## Search of crystals that contain tellurium by density

The candidates are 9 crystals that contain tellurium. The goal is a density of 4.23 g/cm³, within 0.06 g/cm³. We calculate the density of one candidate after another, with MACE-MPA-0+D3(BJ) in MACE.

The mean atomic mass of each candidate is already known:

| candidate | structure | mean atomic mass (u) |
|---|---|---|
| Ga3In9Te2Se9S | P31m | 93.36 |
| ZrTe5 | Cmcm | 121.54 |
| InSb3Te5Se | Cm | 119.71 |
| Li2HfTeO6 | R3 | 41.60 |
| BeHg4Te5 | Imm2 | 144.94 |
| Ag2HgSiTe4 | I-42m | 119.35 |
| BiSb3Te6 | Cm | 133.99 |
| AlCd2AuTe4 | I-42m | 119.90 |
| TeF4 | P2_12_12_1 | 40.72 |

Earlier results for crystals that contain tellurium help here. In these, the density is mostly higher when the mean atomic mass is higher.

1. First candidate: AlCd2AuTe4. Result: 6.16 g/cm³.
2. This is too high, so we need a lower mean atomic mass. Li2HfTeO6 has 41.60 u. Its result is 6.42 g/cm³.
3. This is further from the target, not closer. So the mean atomic mass is not the only factor. We go on with the search after Li2HfTeO6. We are above the target and move to TeF4, whose mean atomic mass of 40.72 u is lower. This gives 4.20 g/cm³.

The result meets 4.23 g/cm³. This is the crystal we sought, found after three runs.